# Pressure required for a target density in Ni3Pd (Cmmm)

Question: at which pressure does the density of Ni3Pd (Cmmm) reach 10.23 g/cm³, within 0.04 g/cm³? The answer is obtained from PBE calculations in VASP. Calculations are available only at 0, 4, 8 and 16 GPa.

The search begins at 0 GPa with a result of 9.50 g/cm³.

It is known that pressure raises the density. As the value so far is too low, the search continued with 4 GPa. The result was 9.70 g/cm³.

The straight line through the previous two results meets the target at roughly 14.6 GPa, so the next run is at 16 GPa, the closest setting available. It gives 10.24 g/cm³.

The deviation from the target 10.23 g/cm³ is within the tolerance, so the search stops here.

Runs are tabulated below in the sequence in which they were performed.

```
pressure (GPa)	density (g/cm³)
0	9.50
4	9.70
16	10.24
```